To establish the pressure that gives GeTe (R3m) a minimum direct gap of 0.63 eV (tolerance 0.02 eV), a series of HSE06 calculations was performed with VASP. Structural relaxation had been performed separately, using PBE, before the properties were calculated. Runs are available at 0, 1, 2 and 4 GPa and at no other settings.

The search started at 2 GPa, where the value obtained was 0.83 eV. As this exceeds the target and the direction of change was not yet known, we performed a further calculation at 4 GPa, which yielded 0.63 eV. With this value inside the tolerance, the search was concluded.